Searching films with (0001) faces that contain tantalum for a target work function

Which of 12 films with (0001) faces that contain tantalum has a work function of 3.46 eV, within 0.06 eV? We calculate the work function for one candidate at a time, with PBEsol in VASP. The table below shows the mean nearest-neighbour distance for each candidate, taken from earlier calculations.

| candidate | crystal structure | film | mean nearest-neighbour distance (Å) |
|---|---|---|---|
| TaSiGe(0001) | P3_212 | 13.3 Å | 2.60 |
| Ta5Al6Co9(0001) | – | 10 Å, Al at the surface | 2.47 |
| Ta5Co9Ag6(0001) | – | 10 Å, Ag at the surface | 2.45 |
| TaNb2Ru9(0001) | P-3m1 | 13.3 Å | 2.64 |
| Ta2Co9Mo(0001) | R-3m | 6.1 Å | 2.46 |
| TaVSi4(0001) | – | 8 Å, Ta at the surface | 2.50 |
| TaCo3(0001) | R-3m | 16.4 Å | 2.46 |
| Ti11Ta2(0001) | – | 12 Å, Ta at the surface | 2.62 |
| TaNbSi4(0001) | – | 9 Å, Ta at the surface | 2.58 |
| TaAl2Cu2(0001) | – | 10 Å, Ta at the surface | 2.48 |
| TaSi2(0001) | P6_422 | 4.4 Å | 2.56 |
| Zr2Ta3(0001) | R-3m | 4.9 Å | 2.65 |

Among films with (0001) faces that contain tantalum, a larger mean nearest-neighbour distance mostly goes with a smaller work function, as earlier results show. This guides our next pick. The first candidate is Zr2Ta3(0001). Its work function comes out as 3.22 eV. Too low. Ti11Ta2(0001) has a smaller mean nearest-neighbour distance, 2.62 Å. Its result is 3.50 eV. This is within the tolerance of the target, and the search stops after two runs.